Question: at which share of Cd replaced by Zn does the mean nearest-neighbour distance of Cd3Se2S (R3) reach 2.46 Å, within 0.01 Å? I answer it with MACE-MPA-0 calculations in MACE. I can only run the calculations at 0, 16.7, 66.7, 83.3 and 100 %.

The first setting I try is 83.3 %. Result: 2.44 Å. This falls short of the target. I do not yet know the direction, so the second run is at 100 %. Result: 2.42 Å.

From a straight line through the last two runs the target should lie at about 67 %. At 66.7 %, the closest I can use, I get 2.46 Å. Close enough to 2.46 Å. I stop the search after three runs.